I wanted to find the strain along [001] under uniaxial stress at which BaZrIn6 (P4/mmm) has a density of 7.64 g/cm³, give or take 0.01 g/cm³, and used PBEsol in GPAW 26.7.0 to get there. Runs are only possible at -1, 0, +1 and +2 %, so I'll stick to those.

My first run was at 0 %, which gives 7.61 g/cm³.

At this point the value is too low. Since stretching a crystal usually lowers its density, I moved to -1 %, which gave 7.64 g/cm³.

That is within the tolerance, so I stopped there.